The question was which of 13 crystals of space group Fm-3m had a band gap of 4.85 eV, within 0.30 eV. It was answered by HSE06 calculations in VASP, one candidate after another. Relaxed structures were taken from prior PBEsol calculations. Known values of mean atomic mass for the candidates are listed below.

```
candidate  mean atomic mass (u)
Cs2NaYF6                     49
Cs2TeI6                     128
Ba2ZrSnO6                    58
NaSbF6                       32
NaBiF6                       43
RbK2BiCl6                    59
Cs2ZrI6                     124
NaPF6                        21
Cs2NaYBr6                    86
Sr2ZrTiO6                    41
K2InAgBr6                    78
Cs2NaYCl6                    59
Cu3Bi                       100
```

For crystals of space group Fm-3m, earlier results indicated that the band gap is mostly smaller where the mean atomic mass is higher. This was used to pick candidates. The first candidate was Cu3Bi, with a band gap of 0.00 eV. Being too low, this pointed to a crystal with a lower mean atomic mass. The choice was NaBiF6, with 43 u, and it gave 4.97 eV. This was the crystal that had been looked for, and the search ended after two runs.